Among 11 crystals that contain cadmium, one is to be found whose longitudinal speed of sound equals 3.413 km/s within a tolerance of 0.100 km/s. The candidates are calculated one after another, with PBEsol in VASP.

The mean nearest-neighbour distance of each candidate is known from earlier calculations and is listed in the table below.

```
candidate    structure  mean nearest-neighbour distance (Å)
Mg3CdO4           P3m1                               1.9948
CaCd         CsCl type                               3.2675
MgCd3SeS3          R3m                               2.4954
InCdPS             R3m                               2.5225
Cd2Sn2AsP3          C2                               2.5399
Cd2GeSnAsP3         P1                               2.4260
MgZnCdO3        P2_1/m                               2.1395
Cd2SeS            R-3m                               2.7497
Ca2CdSe2F2       P-4m2                               2.4659
CdCuO2           P-4m2                               2.0199
CdHg5Se6          P31m                               2.6524
```

Earlier results for crystals that contain cadmium show a tendency for a larger mean nearest-neighbour distance to go with a lower longitudinal speed of sound, and this tendency guides the search.

1. For CdHg5Se6, taken first, the longitudinal speed of sound comes out as 3.026 km/s.
2. The value lies below the target. A candidate with a smaller mean nearest-neighbour distance is therefore needed, and InCdPS, with 2.5225 Å, is calculated, giving 4.497 km/s.
3. Drawing a straight line through the two most recent results places the target near a mean nearest-neighbour distance of 2.6182 Å. The candidate closest to this is Cd2Sn2AsP3 (2.5399 Å), which yields 4.441 km/s.

On the basis of the results obtained and the rule used to guide the search, the required crystal is expected to have a mean nearest-neighbour distance between 2.5399 Å and 2.6524 Å. None of the candidates not yet calculated falls within this interval. The closest value found is that of CdHg5Se6, 3.026 km/s, and the search is therefore ended after three runs.